The biaxial strain in the (11-20) plane at which the band gap of ZnTe (wurtzite) equals 0.81 eV, to within 0.02 eV, is found by calculations in FLEUR MaX-R8.1 with LDA. The structures used here are those relaxed with HSE06. Runs can be carried out at 0, +1, +2 and +3 % and at no other setting.

The search begins at 0 %, where the value is 0.95 eV.

The first run lies at a limit of the range, and its result is too high. Only one direction is left. The run at +2 % gives 0.69 eV.

Fitting a straight line to the last two runs gives roughly +1.1 %. The closest setting is +1 %, where the value is 0.82 eV.

The deviation from the target 0.81 eV is within the tolerance. The search ends here.